**Finding the biaxial strain in the (10-10) plane at which PdF3 (R-3c) reaches a wanted volume per atom**

We look for the biaxial strain in the (10-10) plane at which PdF3 (R-3c) has a volume per atom of 13.499 Å³ (to within 0.020 Å³), using r2SCAN in VASP. Runs can be performed at 0, +1.2, +2.4 and +3.6 %, but not at any intermediate setting.

Our first run is at 0 % and gives 13.055 Å³. The result so far is too low. Since stretching a crystal usually gives it more volume, we move to +1.2 %, which gives 13.184 Å³. By a linear estimate the target lies near +4.1 %. The nearest setting we can use is +3.6 %, which gives 13.498 Å³. This is within the tolerance, so the search ends here after three runs.